### YAlPd (P-62m): adjusting share of Pd replaced by Ni to reach a given mean nearest-neighbour distance

Using MACE 0.3.16 at the MACE-MPA-0 level, we searched for the share of Pd replaced by Ni giving YAlPd (P-62m) a mean nearest-neighbour distance of 2.761 Å, within 0.005 Å. We can carry out calculations at 0, 33.3, 66.7 and 100 %, and at no other settings.

The first run, at 66.7 %, gives 2.717 Å.

That is too low, and one run does not show which way to go, so we tried 0 % next, which gives 2.804 Å.

The last two points, joined by a straight line, meet the target at about 33 %. We used 33.3 %, the nearest setting, which gives 2.760 Å.

That falls within the tolerance, which ends the search after three runs.